The aim is to find which of 13 point defects in crystals that contain oxygen has a change in volume per atom of -2.48 %, within 0.20 %, calculating one candidate at a time with MACE-MPA-0+D3(BJ) in MACE 0.3.16. From earlier calculations, distance to the site's neighbours is already known for each candidate:

```
candidate  crystal structure                      defect  mean distance to neighbours (Å)
NbAlO4                  Pnc2  Si-doped, cell of 24 atoms                             1.82
Mg2ZnO3                P-3m1  In-doped, cell of 54 atoms                             2.19
SnO2                  rutile                    12.5% Pd                             2.04
Zn2GaNO2              Cmc2_1  Ge-doped, cell of 36 atoms                             1.85
Al2O3                   R-3c                    2.38% Br                             2.28
LiCuAg6O4               I222   N-doped, cell of 24 atoms                             2.05
In2Ge2O7                C2/m                      25% Si                             1.65
InBiO3                   R32                    12.5% Zn                             2.21
SiGeSn2O8                 C2  Al-doped, cell of 24 atoms                             1.77
MgZn5O6                 P3m1   S-doped, cell of 36 atoms                             2.26
BeO                 P4_2/mnm  Br-doped, cell of 64 atoms                             2.09
In2O3                   R-3c  Sn-doped, cell of 40 atoms                             2.13
Si2GeO6                   C2                     16.7% N                             1.73
```

For point defects in crystals that contain oxygen, earlier results indicate that change in volume per atom is mostly larger where distance to the site's neighbours is larger. The search uses this to pick candidates.

The first candidate is Sn-doped In2O3, with a change in volume per atom of -0.27 %.

Since the result is above the target, Ge-doped Zn2GaNO2 is chosen next for its smaller distance to the site's neighbours of 1.85 Å. Its result is 0.38 %.

That is further from the target than before, so the distance to the site's neighbours of Ge-doped Zn2GaNO2 did not predict it well. The search continues. Since the result is above the target, In2Ge2O7 with 25% Si is chosen next for its smaller distance to the site's neighbours of 1.65 Å. Its result is -2.35 %.

This crystal is the one that was looked for, and the search ends here.